Which of 15 crystals of four elements has a minimum direct gap of 0.83 eV, within 0.10 eV? To answer this, the minimum direct gap was calculated one candidate at a time using PBE+D3 in GPAW 26.7.0. For the structures, I used geometries that had been relaxed earlier with PBE+D3(BJ).

The following table gives the mean atomic mass of each candidate, which was known before the search.

\begin{tabular}{lr}
\hline
candidate & mean atomic mass (u) \\
\hline
GaIn3Te2Se2 (Cm) & 103.4 \\
SiGeN2F2 (Cmmm) & 27.8 \\
MgZnH4O4 (C2/m) & 15.8 \\
SbAsTeSe2 (R3m) & 96.4 \\
Ca2CdSnF8 (P4mm) & 38.6 \\
HgPbTeSe (P6\_3mc) & 153.6 \\
GaInSeS (P-6m2) & 73.9 \\
GaInTeSe (R3m) & 97.8 \\
Ga4TeSe2S (P3m1) & 74.6 \\
Ca2SnPbF8 (P4mm) & 46.5 \\
Bi3SbTe3Se3 (Pm) & 136.8 \\
Ga4Te2SeS (P3m1) & 80.6 \\
Bi2TeSeS (R3m) & 131.3 \\
Al4Te2SeS (P3m1) & 59.3 \\
LuTlPI (R3m) & 134.3 \\
\hline
\end{tabular}

For crystals of four elements, earlier results indicate that a higher mean atomic mass usually goes together with a smaller minimum direct gap. This helped in deciding which candidate to try.

The first candidate is HgPbTeSe, whose minimum direct gap comes out as 0.65 eV. This is too low, so the next candidate should have a lower mean atomic mass: Bi3SbTe3Se3, with a mean atomic mass of 136.8 u, which gives 0.33 eV. This does not fit the rule of thumb, since the result for Bi3SbTe3Se3 is further from the target, which means that more than the mean atomic mass is involved, and the search continues. Because the last result is too low, Bi2TeSeS was taken next, as its mean atomic mass of 131.3 u is lower, and the calculation gives 0.78 eV. This meets the target of 0.83 eV within the tolerance, so the search ends with this crystal after three runs.